Calculations with WC in GPAW were used to find the strain along [001] under uniaxial stress at which InAs (zinc blende) attains a mean nearest-neighbour distance of 2.6355 Å, within 0.0006 Å. The settings available for the runs are limited to -2.4, -1.2, 0, +1.2 and +2.4 %.

The first run, at 0 %, gave 2.6326 Å. The result up to this point was too low. This, together with the fact that stretching a crystal usually moves its atoms apart, led to +1.2 % being calculated next, and 2.6356 Å was obtained. The value agrees with the target of 2.6355 Å within the tolerance, and the search was therefore stopped after two runs. Between the runs, exactly 2.6355 Å is reached by interpolation at about +1.16 %.